We sought the crystal among 14 crystals of space group Pm-3m whose Young's modulus is 170.34 GPa, within 5.00 GPa. The Young's modulus was calculated for one candidate at a time with SevenNet-0 in SevenNet. The table below lists the mean nearest-neighbour distance of each candidate, taken from earlier calculations.

\begin{tabular}{lr}
\hline
candidate & mean nearest-neighbour distance (Å) \\
\hline
Mg3GaN & 2.3527 \\
Ba3InO & 3.0016 \\
Gd3TiC & 2.7107 \\
LiPd2Bi & 2.7110 \\
Ca3GeAs & 2.9883 \\
V4N & 2.1015 \\
Co3PbC & 2.1134 \\
HfTa3C4 & 2.2574 \\
Ca3SnSe & 2.9349 \\
Ca3GeO & 2.5659 \\
CoNi3Pt8 & 2.4859 \\
Ca3ZnSe4 & 2.9171 \\
CoPd3Si8 & 2.3606 \\
Ca3GeS & 2.8501 \\
\hline
\end{tabular}

The search is guided by a trend seen in earlier results for crystals of space group Pm-3m. In these, a larger mean nearest-neighbour distance is mostly accompanied by a lower Young's modulus.

Ca3GeS was calculated first and gave a Young's modulus of 63.39 GPa. With the result below the target, we turned to CoNi3Pt8, whose mean nearest-neighbour distance of 2.4859 Å is smaller. It yielded 62.54 GPa. With CoNi3Pt8, the result moved away from the target. This shows that the mean nearest-neighbour distance is not the whole story. Since the value was below the target, we chose a crystal with a smaller mean nearest-neighbour distance. The choice was V4N, at 2.1015 Å, which gave 170.12 GPa. It is therefore the crystal that was looked for. The search required three runs.